### Finding a crystal with a set formation energy among crystals of space group Imma

Which of 14 crystals of space group Imma has a formation energy of -2.475 eV/atom, within 0.100 eV/atom? The search answers this by calculating one candidate at a time with r2SCAN in GPAW.

The mean atomic mass is known for all candidates. The table lists it.

| candidate | mean atomic mass (u) |
|---|---|
| TiSnO3 | 42.91 |
| ZnAlInO4 | 38.74 |
| La2HfTiO7 | 56.02 |
| KPbP | 92.42 |
| AlInO3 | 37.96 |
| WMoS3O | 65.33 |
| ZrSnS4 | 56.36 |
| WSnTe4 | 135.49 |
| TiSnS4 | 49.14 |
| MgZnSiO4 | 25.97 |
| HfTiSe4 | 90.37 |
| RuW | 142.45 |
| TiSnSe4 | 80.41 |
| ZnCdSiO4 | 38.55 |

Among crystals of space group Imma, a higher mean atomic mass mostly goes with a higher formation energy. The search uses this to pick candidates.

WMoS3O is calculated first. It gives -0.762 eV/atom.

This result is too high. A crystal with a lower mean atomic mass is therefore next. This is MgZnSiO4, with a mean atomic mass of 25.97 u. It gives -2.561 eV/atom.

This is within the tolerance. This crystal is the one sought.